Locating the strain along [001] under uniaxial stress at which WSi2 (I4/mmm) attains a given density

The task is to find the strain along [001] under uniaxial stress that brings the density of WSi2 (I4/mmm) to 9.933 g/cm³ within 0.020 g/cm³. To this end, calculations were performed with LDA in GPAW 26.7.0. The available settings are limited to -1.5, 0, +1.5 and +3 %, and calculations at intermediate values are not possible.

The initial run was made at 0 % and produced 10.087 g/cm³. It is established that stretching a crystal usually lowers its density. Given that the value so far is too high, the next setting to examine is +1.5 %, and its result is 9.991 g/cm³. On a straight-line estimate through the last two results, the target lies at about +2.4 %. The next run was therefore made at +3 %, the nearest possible setting, and gave 9.898 g/cm³. The search ends without a setting that satisfies the tolerance. The target of 9.933 g/cm³ falls between the results for the adjacent settings +1.5 % and +3 %, and both remain outside the tolerance. Of these, +3 % comes closest, giving 9.898 g/cm³. A straight line between the two results would reach the target at about +2.4 %.